At which share of Cu replaced by Ag does the mean nearest-neighbour distance of CdCu2 (P6_3/mmc) reach 2.7060 Å, within 0.0100 Å? Calculations with PBE in GPAW 26.7.0 answer this. The available settings are 0, 12.5, 50, 87.5 and 100 %. Runs at other settings are not possible.

The search starts at 12.5 % with a result of 2.6357 Å. The result lies below the target, and a single run gives no direction. The run at 87.5 % gives 2.7853 Å. The linear estimate from the last two runs is about 48 %. The next run uses the nearest available setting, 50 %, and gives 2.7051 Å. That is close enough to 2.7060 Å, and no further runs are made.

All runs from the steps above are collected here in the order of execution.

```
share replaced (%)	mean nearest-neighbour distance (Å)
12.5	2.6357
87.5	2.7853
50	2.7051
```